The estimated Vickers hardness is calculated with PET-MAD-S 1.6 in UPET for one candidate at a time, until one of 9 crystals that contain aluminium gives 4.59 GPa within 0.50 GPa. The formation energy of each candidate is known from earlier calculations and is listed below.

```
candidate    structure  formation energy (eV/atom)
Al2Ga2InSb5        R3m                       -0.23
Al4As3P          P-4m2                       -0.64
Al3InSb2P2        Fmm2                       -0.37
AlIn5P6          P-4m2                       -0.42
Al2B4P5N            Cm                       -0.45
Al2Ga2InAs5       Imm2                       -0.49
Al4AsP3          P-4m2                       -0.70
AlB4N5             R3m                       -1.17
Al2AsP           P-4m2                       -0.67
```

In choosing among the candidates, use is made of the observation that, for crystals that contain aluminium, a higher formation energy mostly goes with a lower estimated Vickers hardness.

First, Al2Ga2InSb5 is calculated. Its estimated Vickers hardness is 3.83 GPa. The result is too low. Al3InSb2P2, whose formation energy is lower at -0.37 eV/atom, follows and gives 4.75 GPa. With two runs made in total, this crystal is identified as the one sought.